## Locating a target band gap for Ge3SnO8 (Immm) by varying the strain along [010] under uniaxial stress

The question is at which strain along [010] under uniaxial stress the band gap of Ge3SnO8 (Immm) reaches 1.146 eV, to within 0.007 eV. Calculations with GPAW at the PBEsol level are used to answer it. Calculations are, however, available only at -0.8, 0, +0.8 and +1.6 %, so the answer must be drawn from these settings alone.

We begin at +0.8 %, which gives 1.097 eV.

To learn how the value responds, a second calculation is carried out at 0 %, the first having come out too low. It yields 1.143 eV.

The target of 1.146 eV is thereby met to within the tolerance, and the search stops here.